## Finding the right share of In replaced by Al for a chosen lattice parameter a in In4Sb3N (P-43m)

The goal is a lattice parameter a of 5.864 Å for In4Sb3N (P-43m), give or take 0.020 Å. The question is what share of In replaced by Al gets there. We use rev-vdW-DF2 calculations in CP2K to find out. Runs were possible at a fixed set of settings only. These were 0, 25, 75 and 100 %.

A first calculation at 100 % gives 5.743 Å. With 25 %, the value is 6.110 Å. This setting comes next because the first run, at one end of the range, gave a value that was too low. Only one side was left to try.

A linear estimate from the last two results points to about 75 %. We run the closest setting, 75 %, and get 5.869 Å. The value is within the tolerance. No further runs are needed.